We sought the share of N replaced by Si at which the lattice parameter c of ScGaN2 (R-3m) reaches 14.980 Å, within 0.090 Å, using PBE calculations in VASP. Runs are available at 0, 7.14, 12.5 and 25 % and at no other settings.

We began at 25 %, which yields 17.430 Å.

Since the first run was made at an extreme setting and the value obtained was too high, the remaining settings all lie on one side. Of these, 7.14 % is the next, and it gives 15.174 Å.

This moves towards the target but does not reach it. Continuing in the same direction to 0 % yields 14.950 Å.

This lies within the tolerance, and the search ends here.